Which of 12 crystals of space group Cm has a maximum zone-centre phonon frequency without LO shift of 159 cm⁻¹, within 20 cm⁻¹? We compute the maximum zone-centre phonon frequency without LO shift one candidate at a time with PET-OMAD-S in UPET 0.3.1. Each candidate's bulk modulus, from earlier calculations:

| candidate | bulk modulus (GPa) |
|---|---|
| Si4GeSn2C5 | 150.73 |
| Cu5AuSn4Bi2 | 82.70 |
| Al3GaSbAs3 | 61.71 |
| TaNbMo4P6 | 205.56 |
| Mg3Cd5Te8 | 38.10 |
| ZrSi2Ge2C | 100.13 |
| ScSbTe2S | 23.38 |
| Sr4IBr7 | 13.63 |
| Ge9Sn | 59.46 |
| Si6SnC3 | 124.56 |
| Zn2Cd2TeSe3 | 51.30 |
| Ba2Li2Cd3Sn3 | 33.76 |

Earlier results for crystals of space group Cm show that those with a higher bulk modulus mostly have a higher maximum zone-centre phonon frequency without LO shift, which guides the choice.

First up is Mg3Cd5Te8: 258 cm⁻¹. Too high. Next is ScSbTe2S, with the lower bulk modulus of 23.38 GPa, giving 274 cm⁻¹. Contrary to the rule of thumb, ScSbTe2S moved the result away from the target. The bulk modulus alone does not decide, and the search continues. Since the value is too high, we pick Sr4IBr7 with its lower bulk modulus (13.63 GPa) and obtain 154 cm⁻¹. The result is within tolerance, so this is the crystal sought, and the search ends after three runs.